### Finding the biaxial strain in the (11-20) plane that gives Si (P6_3/mmc) the wanted density

At which biaxial strain in the (11-20) plane does the density of Si (P6_3/mmc) reach 2.232 g/cm³, within 0.005 g/cm³? To answer this, we ran PBEsol calculations in SIESTA 5.4.2. The available runs cover 0, +1, +2 and +3 %, and nothing in between or beyond.

Starting at 0 %, we get 2.303 g/cm³. The value so far is too high. Since stretching a crystal usually lowers its density, the next setting to try is +1 %, which gives 2.269 g/cm³.

A linear estimate from the last two runs points to about +2.1 %. We use +2 %, the closest setting available, and get 2.234 g/cm³. This lands within the tolerance around the target of 2.232 g/cm³, so no further runs are needed.